Finding the pressure at which ZnCdTe2 (R3m) reaches a target density

Target: a density of 5.47 g/cm³ for ZnCdTe2 (R3m), with a tolerance of 0.01 g/cm³. We vary the pressure and calculate each case with PBE in SIESTA. The settings we can actually compute are 0, 0.5, 1 and 2 GPa, and no others.

The first calculation is at 0 GPa, and it gives 5.35 g/cm³.

The value so far is too low. Since pressure raises the density, the next setting to try is 1 GPa, and it gives 5.48 g/cm³. That lands within the tolerance around the target 5.47 g/cm³, and we stop.